Looking for the right bulk modulus among crystals of three elements

Using SevenNet-l3i5+D3(BJ) in SevenNet, we look for a crystal with a bulk modulus of 161.7 GPa, within 2.0 GPa, among 8 crystals of three elements. The candidates are calculated one by one.

From earlier calculations we already know the volume per atom of every candidate. Here they are:

```
candidate  structure  volume per atom (Å³)
Sn3SeS5         P3m1                23.173
SiCO4         C222_1                10.374
MgZnSe2         P3m1                24.387
SnPbBr6         P312                34.706
Mg3Zn2O5        R-3m                 9.574
Mg3ZnF8         Pmmm                11.298
Al2AsP         P-4m2                21.372
Zn2PI            R3m                24.707
```

Among crystals of three elements, earlier results show the bulk modulus mostly falling as the volume per atom rises: a larger volume per atom usually means a lower bulk modulus. This guides the search.

The first candidate is SnPbBr6, and its bulk modulus comes out as 10.3 GPa.

The result is below the target. We therefore pick a crystal with a smaller volume per atom, Mg3Zn2O5 (9.574 Å³), and get 160.8 GPa.

We are within the tolerance now, so the search stops here with this crystal after two runs.